Determination of the pressure that yields a target band gap in Sc3GaO6 (R3)

At which pressure does the band gap of Sc3GaO6 (R3) come to 4.242 eV, within 0.010 eV? This is determined from PBEsol calculations carried out in VASP. Runs can be performed at 0, 5, 10 and 20 GPa and at no other settings.

The search begins at 20 GPa, where the value is 4.311 eV. The search began at an extreme of the available settings. The value obtained there was too high, which leaves only settings on one side. Of these, 10 GPa is taken next and gives 4.298 eV.

The last step went in the right direction but not far enough. The next run, at 0 GPa, further along, gives 4.218 eV. A linear estimate from the last two runs gives about 3.0 GPa. Since 5 GPa is the nearest available setting, it is used next, yielding 4.268 eV. The available settings do not include one that reaches 4.242 eV within the tolerance. The results for the neighbouring settings 0 GPa and 5 GPa lie on either side of it, with 0 GPa the closer at 4.218 eV. Linear interpolation between these results gives about 2.4 GPa.